Screening point defects in crystals that contain aluminium by substitution energy

We search 12 point defects in crystals that contain aluminium for one with a substitution energy of -0.8 eV, within 0.2 eV. Each candidate is calculated in turn with PBE in VASP 6.6.1. Here are the changes in volume per atom of the candidates, from calculations done before.

\begin{tabular}{lrrr}
\hline
candidate & crystal structure & defect & change in volume (\%) \\
\hline
Al2AsP & R3m & Sn-doped, +1.2\% biaxial strain in the (0001) plane, cell of 28 atoms & 1.630 \\
Al5GaAs6 & Pmm2 & P-doped, cell of 24 atoms & -1.038 \\
Al6Sb2As3P & Cm & Ge-doped, cell of 24 atoms & 0.032 \\
LaSc2AlO6 & R3 & Ga-doped, cell of 40 atoms & 0.711 \\
ScTa2AlO8 & Imm2 & P-doped, cell of 36 atoms & 3.034 \\
AlGa2SbAs2 & Cm & Ge-doped, cell of 36 atoms & -1.251 \\
Sc2AlGaIn2N6 & Pmm2 & Sn-doped, cell of 24 atoms & 1.067 \\
TaNbAl6 & P4/mmm & Fe-doped, cell of 32 atoms & -0.279 \\
AlGaInP3 & Imm2 & Se-doped, cell of 30 atoms & 1.511 \\
TaAl3 & Cu3Au type & Fe-doped, cell of 32 atoms & -1.286 \\
Li2VAlO4 & P2/m & Sn-doped, cell of 32 atoms & 4.826 \\
TaAl5CuW & P4/mmm & Ag-doped, cell of 32 atoms & 1.289 \\
\hline
\end{tabular}

Earlier work on point defects in crystals that contain aluminium shows that their substitution energies mostly grow with their changes in volume per atom, so the change in volume per atom of a candidate is a fair guide to its substitution energy.

We start with Ge-doped AlGa2SbAs2, which gives 0.5 eV. Too high, so we pick a smaller change in volume per atom. For Fe-doped TaAl3, with -1.286 %, we get -0.8 eV. The search ends here, since this crystal is the one sought.